# A mean nearest-neighbour distance target and a screen of crystals that contain carbon

Among 9 crystals that contain carbon, which one reaches a mean nearest-neighbour distance of 2.385 Å, within 0.020 Å? Candidates are calculated one by one with PET-OMat-S in UPET. The mean atomic mass is already known for every candidate, as listed below.

| candidate | mean atomic mass (u) |
|---|---|
| Ti3Ta3C4N2 (P4mm) | 63.5 |
| CaBe2CS (P3m1) | 20.4 |
| MoSiC2 (P3m1) | 37.0 |
| Zr4CN3 (Pm-3m) | 52.4 |
| Ta3NbCr2C6 (Pmm2) | 67.7 |
| Ta4VC5 (Immm) | 83.5 |
| ZrRuC (P-62m) | 68.1 |
| Nb4C4N (Cm) | 48.2 |
| Ni3C (P6_322) | 47.0 |

Going by earlier results for crystals that contain carbon, those with a higher mean atomic mass mostly have a larger mean nearest-neighbour distance. This guides which one to try. I began with Nb4C4N and got a mean nearest-neighbour distance of 2.168 Å. With the last result too low, ZrRuC follows (mean atomic mass 68.1 u, which is higher), and it gives 2.386 Å. Done: ZrRuC gives 2.386 Å, close enough to 2.385 Å, after two runs.